Finding the thickness of a hydrogen-capped film with (010) faces that gives Ge2SnC3 (Imm2) a wanted ionisation energy

Here we search for the thickness of a hydrogen-capped film with (010) faces that gives Ge2SnC3 (Imm2) an ionisation energy of 4.727 eV, within 0.007 eV, using HSE06@PBE in GPAW. All structures had first been relaxed with a separate method, PBEsol. Keep in mind that runs can be done at 5, 10, 15 and 20 Å and nowhere in between.

The search begins at 15 Å, which gives 4.746 eV.

The value is too high. With only one run we cannot yet tell which direction lowers it, so a second run follows at 20 Å: 4.728 eV. This is within the tolerance, so the search stops here.